The aim is to find the biaxial strain in the (001) plane that brings the in-plane stress of MnFeCo2Ni (Fmm2) to 9.045 GPa, to within 1.000 GPa. Each run is a calculation with PBEsol in VASP 6.6.1. Calculations are available only at -2.4, -1.2, +1.2 and +2.4 %.

At −2.4 %, the first calculation gives −11.734 GPa. The value found up to this point is too low. More stretching needs more tensile stress, so the search moves to +1.2 %, where the result is 4.565 GPa. A linear estimate from the two latest runs gives about +2.2 %. Running at +2.4 %, the closest available setting, yields 8.402 GPa. The target is reached within the tolerance, and the search finishes here.